**Finding the biaxial strain in the (001) plane that gives Nb (bcc) a chosen volume per atom**

For Nb (bcc), the question is at which biaxial strain in the (001) plane the volume per atom reaches 17.951 Å³, within 0.020 Å³. Calculations with PBE in Quantum ESPRESSO answer it one run at a time. It helps to keep in mind that the calculations cover just -1.5, -0.75, 0, +0.75 and +1.5 %, and nothing beyond these settings.

A first calculation at 0 % yields 18.087 Å³.

The value so far is too high. Since stretching a crystal usually gives it more volume, the next setting to try is -0.75 %, on the side this points to. It gives 17.960 Å³.

This result is within the tolerance, which brings the search to an end.